# Setting the share of Ge replaced by Si so that Ge3Sn3N8 (Imm2) has the required mean nearest-neighbour distance

The mean nearest-neighbour distance of Ge3Sn3N8 (Imm2) is to be brought to 1.89 Å, within 0.01 Å, by choosing the share of Ge replaced by Si. Each run is an HSE06 calculation in the unnamed code. The available settings are 0, 33.3, 66.7 and 100 %. Runs cannot be performed anywhere else.

Run 1 at 0 %: 1.99 Å. The first run, at the outermost setting, gave a value that is too high. With that, the search can only move in one direction. Next comes 33.3 %, with a result of 1.95 Å. Right direction, but not far enough. The next run, at 66.7 %, gives 1.91 Å. Not far enough yet. Going on to 100 % gives 1.89 Å. Result: 100 % gives 1.89 Å, which meets the target. Four runs were needed in all.